# Screening crystals of space group I-4 by band gap

One candidate at a time, calculations with HSE06 in VASP determine the band gap until one of 8 crystals of space group I-4 gives 2.161 eV within 0.070 eV. Earlier calculations give the mean nearest-neighbour distance of each candidate, as the following table lists.

| candidate | mean nearest-neighbour distance (Å) |
|---|---|
| Be2SiSnSb4 | 2.507 |
| CdCuAgSiSe4 | 2.404 |
| Mg2AlAgS4 | 2.348 |
| TlCu2BSe4 | 2.247 |
| Sc2CuAgS4 | 2.409 |
| CdCu2SnSe4 | 2.487 |
| Ca2SiSnP4 | 2.427 |
| MgIn2SnAs4 | 2.613 |

The search relies on a trend from earlier results for crystals of space group I-4: where the mean nearest-neighbour distance is larger, the band gap is mostly smaller.

A calculation for Sc2CuAgS4, the first candidate, gives a band gap of 2.506 eV.

Too high. A candidate with a larger mean nearest-neighbour distance follows, namely CdCu2SnSe4 at 2.487 Å, and yields 0.741 eV.

A straight line through the last two results puts the target at a mean nearest-neighbour distance of about 2.424 Å. Among the remaining candidates, Ca2SiSnP4 comes nearest (2.427 Å) and gives 2.138 eV.

This crystal meets the target of 2.161 eV, so no further candidate follows.